Target formation energy among crystals that contain calcium

Among 12 crystals that contain calcium, a crystal with a formation energy of -2.39 eV/atom, within 0.10 eV/atom, is sought. Each candidate is calculated in turn with SevenNet-0 using SevenNet.

Values of volume per atom for all candidates are available from previous calculations:

| candidate | volume per atom (Å³) |
|---|---|
| CaMg2CdTe4 (Cm) | 37.47 |
| SrCaInPd2 (Cc) | 24.97 |
| CaCuAuSn2 (P2/c) | 23.37 |
| CaGeSnO5 (C2/c) | 13.37 |
| SrCa6Si (P4/mmm) | 36.50 |
| Ca2LiRuO6 (I4/m) | 11.37 |
| CaSi2 (CdI2 type) | 21.72 |
| Ca2TiRuO6 (Fm-3m) | 11.95 |
| CaTa4Sn3O14 (R-3m) | 13.86 |
| Ca4As2S (P3m1) | 36.73 |
| CaLi2Ta2O7 (I4/mmm) | 12.08 |
| Sr2CaTi2O7 (I4mm) | 12.92 |

As a guide, earlier data on crystals that contain calcium show that the formation energy is mostly higher for those whose volume per atom is larger.

First, Ca4As2S is calculated. Its formation energy is -1.11 eV/atom. Too high. Moving to a smaller volume per atom, the next candidate is CaCuAuSn2 (23.37 Å³), with a result of -0.42 eV/atom. The result for CaCuAuSn2 moved away from the target, contrary to the working rule, so the volume per atom does not determine the outcome alone. The search continues. Since the value exceeds the target, a crystal with a smaller volume per atom is chosen next. This is Ca2TiRuO6, at 11.95 Å³, which gives -2.42 eV/atom. The search ends here, since this crystal meets the target within the tolerance.